One at a time, 11 crystals that contain gallium are calculated with LDA in VASP 6.6.1 until one shows a band gap of 2.3 eV, within 0.2 eV.

Earlier calculations provide the volume per atom for every candidate, as collected in the following table.

<table>
<tr><th>candidate</th><th>volume per atom (Å³)</th></tr>
<tr><td>SrGaSiH (P3m1)</td><td>17.495</td></tr>
<tr><td>ScGa2PO7 (Cm)</td><td>11.407</td></tr>
<tr><td>Ga7InN8 (P3m1)</td><td>11.563</td></tr>
<tr><td>AlGa2Sb4As (P-4m2)</td><td>29.408</td></tr>
<tr><td>LiGaO2 (R-3m)</td><td>8.537</td></tr>
<tr><td>LaGa3Pd (I-4m2)</td><td>18.638</td></tr>
<tr><td>GaHgS2 (P-6m2)</td><td>23.763</td></tr>
<tr><td>Al2GaInP4 (P3m1)</td><td>21.131</td></tr>
<tr><td>GaPt2 (P-62m)</td><td>14.452</td></tr>
<tr><td>GaAgSO (R3m)</td><td>13.664</td></tr>
<tr><td>GaCu (P3m1)</td><td>13.391</td></tr>
</table>

The choice is guided by earlier results for crystals that contain gallium: in these, a larger volume per atom mostly comes with a smaller band gap.

For Ga7InN8, the first candidate, the result is 1.0 eV. The value falls short, so the choice falls on a smaller volume per atom: LiGaO2 (8.537 Å³) yields 4.3 eV. Linear estimation from the last two results suggests a volume per atom of about 10.371 Å³. Nearest among those left is ScGa2PO7, with 11.407 Å³, which gives 4.1 eV. The search ends here without a suitable crystal. Its guiding rule, applied to the results obtained so far, points to a volume per atom between 11.407 Å³ and 11.563 Å³, yet no remaining candidate lies in this interval. Closest was Ga7InN8, with 1.0 eV.